At what share of Ta replaced by V does the gap between filled and empty levels of Ta2O5 (Pmmn) reach 2.87 eV, within 0.05 eV? Calculations with r2SCAN+SOC in the unnamed plane-wave code answer this question. The available runs are limited to 0, 6.25, 12.5 and 25 %.

The search starts at 12.5 %, where the value is 1.89 eV. This is too low. One run does not show which way to go, so a second run follows at 25 %. It gives 1.79 eV. The last step went the wrong way. The next run is on the other side, at 0 %, and gives 2.84 eV. This meets the target of 2.87 eV within the tolerance. The search stops after three runs.